**Setting the minimum direct gap of MgSiO3 (Cmcm) by varying the pressure**

At what pressure does the minimum direct gap of MgSiO3 (Cmcm) reach 6.16 eV, to within 0.02 eV? We answer this with r2SCAN calculations in VASP 6.6.1. Since calculations could be done at 0, 1.5, 3 and 4.5 GPa only, the question must be answered among these values.

The first run, at 0 GPa, gives 6.02 eV. Too low at the outermost setting: the remaining candidates all lie on one side. Moving to 1.5 GPa, we obtain 6.11 eV.

Fitting a straight line to the last two runs puts the target at about 2.3 GPa. We take 3 GPa, as close as we can get, and find 6.19 eV. The target of 6.16 eV lies between the results for 1.5 GPa and 3 GPa, which are neighbouring settings, but neither result is within the tolerance. The closer of the two is 3 GPa, at 6.19 eV. A straight line between them would reach the target at about 2.4 GPa.

The runs described above are listed below in the order in which they were carried out.

```
pressure (GPa)  minimum direct gap (eV)
0                                  6.02
1.5                                6.11
3                                  6.19
```